We searched 15 crystals of space group C2/c that contain oxygen for a bulk modulus of 149.11 GPa within 4.00 GPa, running PBEsol in the unnamed code on one candidate at a time. Earlier calculations had given the formation energy for every candidate, as listed below.

```
candidate   formation energy (eV/atom)
YBiO4                            −2.09
Ca2In2O5                         −2.11
Ga2GeO5                          −1.82
FeTeO4F                          −1.07
NaMgBO3                          −2.45
MgTeH2O5                         −1.38
FeSO4F                           −1.50
Ag2AsO3F                         −0.88
SbO2                             −1.41
Na2Al3AgO6                       −2.33
SrCoGe2O6                        −1.81
CaCdSi2O6                        −2.62
Sc2GeO5                          −2.95
YNbO4                            −3.25
LuBiO4                           −2.05
```

For crystals of space group C2/c that contain oxygen, a higher formation energy had mostly come with a lower bulk modulus in earlier results, so the search followed that trend. The search began with SbO2, at 92.36 GPa. This was too low, so the next candidate had a lower formation energy: Na2Al3AgO6, at −2.33 eV/atom. It gave 146.66 GPa. It met the target of 149.11 GPa, so no further crystals were examined.